The task was to find a crystal with a minimum direct gap of 1.63 eV, within 0.05 eV, among 11 crystals of space group C2/m that contain sulfur. Calculations used PBEsol in Quantum ESPRESSO, one crystal after another. Earlier calculations gave the formation energy of each candidate. The table lists them.

```json
[
  {"candidate": "NaIn2AgS4", "formation energy (eV/atom)": -0.627},
  {"candidate": "K2BiSbS4", "formation energy (eV/atom)": -0.784},
  {"candidate": "Ba3Nb4Pb3S16", "formation energy (eV/atom)": -1.049},
  {"candidate": "Pb2TeS", "formation energy (eV/atom)": -0.431},
  {"candidate": "Ba3Ta4Pb3S16", "formation energy (eV/atom)": -1.072},
  {"candidate": "Mg3Zn2S5", "formation energy (eV/atom)": -1.108},
  {"candidate": "Na6LiAuS4", "formation energy (eV/atom)": -0.981},
  {"candidate": "GaInS3", "formation energy (eV/atom)": -0.627},
  {"candidate": "Ba3V4Pb3S16", "formation energy (eV/atom)": -1.000},
  {"candidate": "RbCu3S2", "formation energy (eV/atom)": -0.496},
  {"candidate": "Pb4TeSe2S", "formation energy (eV/atom)": -0.487}
]
```

For crystals of space group C2/m that contain sulfur, earlier data linked formation energy and minimum direct gap. A higher formation energy mostly came with a smaller minimum direct gap. That guided which candidate we tried.

The search began with Ba3Ta4Pb3S16, which gave 1.83 eV.

Too high. The next candidate needed a higher formation energy. Ba3V4Pb3S16 had -1.000 eV/atom and gave 1.01 eV.

A linear estimate placed the target at a formation energy of about -1.054 eV/atom. Among the remaining crystals, Ba3Nb4Pb3S16 was closest at -1.049 eV/atom. It came out at 1.55 eV.

The search ended without a match. The results so far and the search rule put the wanted formation energy between -1.072 eV/atom and -1.049 eV/atom. No untried candidate lay in that range. The closest result was that of Ba3Nb4Pb3S16, at 1.55 eV.